Locating the biaxial strain in the (001) plane that gives GaAs (zinc blende) a chosen in-plane stress

Target: an in-plane stress of -1.6 GPa for GaAs (zinc blende), within 0.2 GPa. The setting varied is biaxial strain in the (001) plane, and each run uses SevenNet-0 in SevenNet 0.13.0. Only the following settings can be calculated: -2, -1, +1 and +2 %.

Starting at +2 % gives 1.6 GPa. So far the value is too high. It is known that more stretching needs more tensile stress. Accordingly, -1 % is tried next and gives -0.8 GPa.

By a linear estimate the target lies at about -2.0 %. The nearest setting is -2 %, and it returns -1.7 GPa. This is within the tolerance, so the search ends.